**Finding the strain along [1-100] under uniaxial stress that gives AlGa5As6 (P3m1) a set volume per atom**

The task is to set the strain along [1-100] under uniaxial stress so that the volume per atom of AlGa5As6 (P3m1) is 22.861 Å³, give or take 0.020 Å³. We use PET-OMAD-S calculations in UPET 0.3.1. The runs are limited to -1.6, -0.8, 0, +0.8 and +1.6 %.

The first run is at 0 %. It gives 22.755 Å³. It is known that stretching a crystal usually gives it more volume. The current value is too low, so the next setting was +1.6 %. This run gave 22.945 Å³. From the last two runs, a straight line puts the target near +0.89 %. We use +0.8 %, which is nearest. This gives 22.850 Å³. This is within the tolerance of the target, so the search ends.